The question is which of 10 point defects in crystals that contain aluminium reaches a defect formation energy of 1.943 eV, within 0.100 eV. I compute the candidates one by one with PET-OMat-S in UPET. The table gives the maximum shift of a host atom of each candidate, taken from earlier calculations.

| candidate | crystal structure | defect | max. shift of a host atom (Å) |
|---|---|---|---|
| AlCo | R-3m | Al-on-Co antisite, cell of 32 atoms | 0.114 |
| AlN | wurtzite | Al interstitial, cell of 37 atoms | 1.863 |
| Al4As3P | Pmm2 | As-on-Al antisite (next to 4 As), cell of 32 atoms | 0.135 |
| Al2Se3 | Cc | He interstitial, cell of 31 atoms | 0.243 |
| AlGaIn2P4 | R3m | P-on-Ga antisite, cell of 32 atoms | 0.195 |
| Cr2AlC | P6_3/mmc | Cr-on-Al antisite, cell of 32 atoms | 0.021 |
| Sc6AlInN8 | P2/m | H interstitial, cell of 33 atoms | 0.364 |
| AlGa3InAs5 | R3m | Al-on-Ga antisite (site 2 of 3), cell of 30 atoms | 0.012 |
| AlIr | CsCl type | N interstitial, cell of 33 atoms | 0.389 |
| Ti2AlC | P6_3/mmc | Ti-on-Al antisite, cell of 32 atoms | 0.071 |

My choice was guided by earlier results for point defects in crystals that contain aluminium. In these, a larger maximum shift of a host atom mostly comes with a higher defect formation energy.

My first calculation is for the Al-on-Ga antisite in AlGa3InAs5 and gives −0.285 eV. The result is too low. I move to a larger maximum shift of a host atom and try the N interstitial in AlIr (0.389 Å), which gives 3.282 eV. A linear estimate gives a maximum shift of a host atom of about 0.247 Å. The nearest remaining candidate is the He interstitial in Al2Se3 with 0.243 Å, and its result is 0.504 eV. The last two results, joined by a straight line, suggest a maximum shift of a host atom of about 0.319 Å. I take the H interstitial in Sc6AlInN8 (0.364 Å) as the nearest candidate left and get 1.036 eV. I am ending the search without a match. From the results so far and the rule that guided the search, the crystal I want should have a maximum shift of a host atom between 0.364 Å and 0.389 Å, but none of the untried candidates falls in that range. The closest result was that of the H interstitial in Sc6AlInN8, at 1.036 eV.